Our goal is a crystal with a density of 8.41 g/cm³, within 0.20 g/cm³, chosen from 8 crystals that contain iron. The calculations use PBE in the unnamed code, and we run them for one candidate at a time. Before we start, it helps to look at the known mean atomic mass of each candidate, listed below.

| candidate | structure | mean atomic mass (u) |
|---|---|---|
| V2MnFe | P4/mmm | 53 |
| La2AlFeO6 | R-3 | 46 |
| Ti4CrFe2Ir | R3m | 68 |
| MnFeB8 | P2/m | 20 |
| MnFe2Pd7Pt2 | Pmm2 | 108 |
| FeN | rock salt | 35 |
| FeCoSi4 | Fd-3m | 38 |
| MnFe4Co2Pt | P4/mmm | 74 |

Let us use what is already known about crystals that contain iron. For these crystals, earlier results show that a higher mean atomic mass mostly comes with a higher density, and this helps us decide which candidate to try. We start with FeN, whose density comes out as 6.93 g/cm³. Since the value is too low, a crystal with a higher mean atomic mass is chosen next. This is V2MnFe, with 53 u, and it gives 7.45 g/cm³. Too low, so next comes Ti4CrFe2Ir with a higher mean atomic mass of 68 u, giving 8.31 g/cm³. This lies close enough to 8.41 g/cm³, so the search ends with this crystal after three runs.